Using r2SCAN in ABINIT, I calculate the density of 11 crystals of two elements one at a time until one gives 10.45 g/cm³ within 0.30 g/cm³.

Each candidate's mean atomic mass is known beforehand and appears below.

\begin{tabular}{lrr}
\hline
candidate & structure & mean atomic mass (u) \\
\hline
AlAs & wurtzite & 50.95 \\
PtTe & R-3m & 161.34 \\
PtS2 & CdI2 type & 86.40 \\
SnSe2 & CdI2 type & 92.22 \\
CuAu & R-3m & 130.26 \\
NbRh & P4/mmm & 97.91 \\
K2S & antifluorite & 36.75 \\
NbRu & P4/mmm & 96.99 \\
MoS2 & R-3m & 53.36 \\
MgB2 & P6/mmm & 15.31 \\
TiSi & Amm2 & 37.98 \\
\hline
\end{tabular}

Among crystals of two elements, those with a higher mean atomic mass have mostly shown a higher density in earlier results. I relied on this when selecting candidates.

TiSi comes first, and its density is 4.39 g/cm³.

The result is too low. I move to a higher mean atomic mass and try NbRh (97.91 u), which gives 10.38 g/cm³.

It matches the target of 10.45 g/cm³, so the search ends with this crystal.